Finding the pressure that gives Ga2AsP (R3m) a target band gap

Question: at which pressure does the band gap of Ga2AsP (R3m) come to 1.83 eV, within 0.01 eV? I answer it with HSE06@PBE calculations in GPAW 26.7.0. Structural relaxation was done separately, with r2SCAN. I have no settings other than 0, 0.5, 1, 1.5 and 2 GPa to work with.

At 0 GPa the result is 1.78 eV.

Since the first run sat at an extreme setting and gave too low a value, only one direction is left to search. The next run used 0.5 GPa. It gave 1.82 eV.

This result is within the tolerance, so no further runs are needed.